### Lattice parameter a among crystals with the spinel structure

Calculations with PBE in GPAW, done one candidate at a time, are used to find which of 15 crystals with the spinel structure has a lattice parameter a of 8.6720 Å within 0.1000 Å.

Each candidate's mean atomic mass, known beforehand, is given in the following table.

| candidate | mean atomic mass (u) |
|---|---|
| ZnAl2S4 | 35.4 |
| CdCo2O4 | 42.0 |
| GeFe2O4 | 35.5 |
| Na2WO4 | 42.0 |
| Zn2PbO4 | 57.4 |
| CaY2S4 | 49.4 |
| Ni2CuS4 | 44.2 |
| TiFe2O4 | 31.9 |
| Na2WSe4 | 78.0 |
| Cr2HgS4 | 61.8 |
| ZrFe2O4 | 38.1 |
| Na2WS4 | 51.2 |
| LiMn2Te4 | 89.6 |
| HfGe2N4 | 54.3 |
| LiMn2S4 | 35.0 |

For crystals with the spinel structure, earlier results show that the lattice parameter a is mostly larger where the mean atomic mass is higher. This rule guides which candidate comes next.

The first candidate is Na2WSe4, with a lattice parameter a of 11.7412 Å. With the result too high, GeFe2O4 is chosen for its lower mean atomic mass of 35.5 u. It returns 8.4770 Å. On a straight line through the previous two results, the target falls at a mean atomic mass of about 38.0 u. Next is ZrFe2O4 (38.1 u), giving 8.7647 Å. That value meets the target of 8.6720 Å, so this crystal is the one looked for.